## Search over thickness of a film with (001) faces for the band gap of KF (rock salt)

KF (rock salt), band gap. Want 5.29 eV, within 0.01 eV. Will scan thickness of a film with (001) faces. PBE+D3 calculations in CP2K. The available settings are 5.4, 8.1, 10.8 and 13.5 Å. Nothing in between can be run.

At 8.1 Å the value is 5.23 eV. Value too low so far. Direction unknown, so tried 5.4 Å. Got 5.06 eV. Direction was wrong. Other side, 13.5 Å, gives 5.29 eV. The result is within the tolerance. The search is finished after three runs.

The runs above, listed in order:

```
thickness (Å)	band gap (eV)
8.1	5.23
5.4	5.06
13.5	5.29
```